**Films with (11-20) faces: matching a target ionisation energy**

Among 10 films with (11-20) faces, one with an ionisation energy of 5.44 eV is sought. The tolerance is 0.02 eV. Candidates are calculated one after the other with r2SCAN in the unnamed code. The table below shows the band gap for each candidate. These values come from earlier calculations.

| candidate | crystal structure | film | band gap (eV) |
|---|---|---|---|
| Li5NCl2(11-20) | R-3m | 5.4 Å | 1.98 |
| LiCuBrCl(11-20) | P3m1 | 7.8 Å | 2.78 |
| Si3Ge(11-20) | R3m | 3.9 Å, H-capped | 2.39 |
| Ga2SbAs(11-20) | P3m1 | 10.6 Å | 1.10 |
| Al4Sb3As(11-20) | R3m | 10.7 Å | 0.87 |
| GaInAs2(11-20) | P3m1 | 10.3 Å | 1.25 |
| SnPbTeS(11-20) | R3m | 4.4 Å | 1.47 |
| ZnInAsTe(11-20) | R3m | 4.3 Å | 1.99 |
| K2SeBr2O5(11-20) | – | 12 Å, Se at the surface | 2.67 |
| ZnTe(11-20) | P6_422 | 9.2 Å | 0.86 |

The candidates are films with (11-20) faces. For such films with (11-20) faces, earlier results link a larger band gap with a higher ionisation energy in most cases. The choice relies on this link. The opening candidate is K2SeBr2O5(11-20), with a result of 6.11 eV. The result is above the target. So a crystal with a smaller band gap comes next: ZnInAsTe(11-20), at 1.99 eV. It yields 5.44 eV. Result for ZnInAsTe(11-20): 5.44 eV. It meets the target. The search needed two runs.